# Adjusting biaxial strain in the (001) plane to reach a set density for Ba2CaWO6 (Fm-3m)

For Ba2CaWO6 (Fm-3m), the biaxial strain in the (001) plane that gives a density of 6.545 g/cm³, within 0.020 g/cm³, is sought here with PBEsol in SIESTA. Calculations can be carried out only at the following settings: -1.6, -0.8, 0, +0.8 and +1.6 %.

The search starts at 0 %, which gives 6.719 g/cm³.

Because stretching a crystal usually lowers its density, a value that is too high indicates which side to search next. The choice is +1.6 %, giving 6.556 g/cm³. The search is complete, since this value is within the tolerance.